Locating the pressure that yields a desired lattice parameter a for In2TeSe (P4/mmm)

For In2TeSe (P4/mmm), we vary the pressure until the lattice parameter a matches 3.6368 Å to within 0.0060 Å, calculated with r2SCAN in GPAW. No setting other than 0, 1.5, 3 and 6 GPa can be sampled.

We start at 0 GPa and obtain 3.6974 Å.
3 GPa is chosen next because the value is too high and pressure usually shortens the lattice parameters. This run gives 3.6360 Å.
This value falls inside the tolerance, which concludes the search.
An interpolation between runs gives about 2.96 GPa for exactly 3.6368 Å.